## Finding the biaxial strain in the (10-10) plane that gives ZrTi2MoN4 (R3m) the wanted volume per atom

The question is simple to state: what biaxial strain in the (10-10) plane gives ZrTi2MoN4 (R3m) a volume per atom of 10.52 Å³, to within 0.02 Å³? Calculations with PET-MAD-S 1.6 in UPET provide the answer. For this question, I am limited to 0, +1.2, +2.4 and +3.6 %.

At 0 % the calculation gives 10.28 Å³.
My result is too low at this point. Since stretching a crystal usually gives it more volume, the next setting should be +2.4 %. It gives 10.53 Å³.
That is close enough to the target of 10.52 Å³, and I stop after two runs.
If I interpolate between the runs, the value of exactly 10.52 Å³ lies at about +2.30 %.